This search looked for the pressure at which TiCoSb (half-Heusler) had a mean nearest-neighbour distance of 2.4763 Å, within 0.0020 Å. All runs used PET-OMAD-S in UPET. The available settings were 0, 2, 4 and 8 GPa, and no runs were made at other values.

The search began with a run at 4 GPa and a result of 2.4971 Å.

The result was too high, and it is known that pressure usually brings the atoms closer together. The search therefore moved to 8 GPa, which gave 2.4757 Å.

This was close enough to the target, and we stopped the search at that point.